Calculations with PBEsol in VASP are used to find out at which biaxial strain in the (001) plane the strain normal to the plane of Hg4Se3S (P-43m) equals -1.62 %, to within 0.40 %. Runs are available only at the following settings: -2.4, -1.2, +1.2 and +2.4 %.

At +2.4 %, the first calculation gives -3.71 %.

The next setting follows from the fact that a crystal that is stretched in a plane usually gets thinner across it. Since the value so far is too low, the run is made at +1.2 %, and the result is -1.86 %. This value matches -1.62 % within the tolerance, which ends the search.